# Biaxial strain in the (001) plane as a control on the mean nearest-neighbour distance of HfTi2NbO8 (Pmmm)

The task: find the biaxial strain in the (001) plane at which HfTi2NbO8 (Pmmm) has a mean nearest-neighbour distance of 2.0077 Å, within 0.0010 Å. We calculate with r2SCAN in VASP. Runs are available at -1, 0, +1 and +2 % and at no other setting, so the answer must be one of these.

A first calculation at 0 % gives 1.9925 Å. The value so far is too low. Since stretching a crystal usually moves its atoms apart, we move to +1 %, which gives 2.0012 Å. A straight line through the last two runs reaches the target at about +1.7 %. The nearest available setting is +2 %, which gives 2.0070 Å. This result meets the target within the tolerance, and the search ends.